The aim was to find the biaxial strain in the (0001) plane at which the mean nearest-neighbour distance of K4TaInCl12 (R-3m) reached 2.5928 Å, within 0.0004 Å. This was answered with PBEsol calculations in GPAW 26.7.0. Runs were possible only at the following settings: -3, -1.5, 0, +1.5 and +3 %.

The run at 0 % came first and gave 2.5895 Å.
The result up to this point was too low, and stretching a crystal usually moves its atoms apart. The search therefore went on with +1.5 %, which gave 2.5915 Å.
A linear estimate from the last two runs put the target at about +2.5 %. The run was made at +3 %, the nearest available, and gave 2.5926 Å.
This was within the tolerance, and the search ended after three runs.